### Which of the crystals that contain ruthenium reaches the wanted density of states near the Fermi level

The aim here is to find which of 13 crystals that contain ruthenium has a density of states near the Fermi level of 0.421 states/eV per atom within 0.030 states/eV per atom, calculating the density of states near the Fermi level with PBE in CP2K 2026.2 for one candidate at a time. The geometries were taken from an earlier relaxation with PBEsol. Known values of the mean atomic mass for all candidates are collected in the following table.

<table>
<tr><th>candidate</th><th>mean atomic mass (u)</th></tr>
<tr><td>RuPbTeO3 (Amm2)</td><td>80.6</td></tr>
<tr><td>NiPd2RuGe2 (P-6m2)</td><td>86.3</td></tr>
<tr><td>TiNbAl2Ru4 (R-3m)</td><td>74.9</td></tr>
<tr><td>TiRuCN (P3m1)</td><td>43.7</td></tr>
<tr><td>RuSnPb2O6 (I4/m)</td><td>73.0</td></tr>
<tr><td>Ir3Ru4Re (P3m1)</td><td>145.9</td></tr>
<tr><td>RuW7 (Im-3m)</td><td>173.5</td></tr>
<tr><td>HfRuN2 (P-6m2)</td><td>76.9</td></tr>
<tr><td>Co2RuSi6 (P-3m1)</td><td>43.0</td></tr>
<tr><td>CoCuPtRu (P4mm)</td><td>104.7</td></tr>
<tr><td>CoRu7 (P4/mmm)</td><td>95.8</td></tr>
<tr><td>NiRu2 (P-3m1)</td><td>86.9</td></tr>
<tr><td>Al2RhRu (P4/mmm)</td><td>64.5</td></tr>
</table>

Earlier results for crystals that contain ruthenium show that those with a higher mean atomic mass mostly have a higher density of states near the Fermi level, and this guided the choice of candidates.

Starting with RuPbTeO3, the calculation yields 0.481 states/eV per atom. Being too high, the result leads to TiNbAl2Ru4, a candidate with a lower mean atomic mass of 74.9 u. Its calculation gives 0.545 states/eV per atom. Against the expected trend, the result for TiNbAl2Ru4 lies further from the target, a sign that more than the mean atomic mass matters. The search proceeds. To bring the value down, the search moves to a lower mean atomic mass and takes Al2RhRu (64.5 u), which gives 0.406 states/eV per atom. The value is close enough to 0.421 states/eV per atom to identify this crystal as the one sought, after three runs.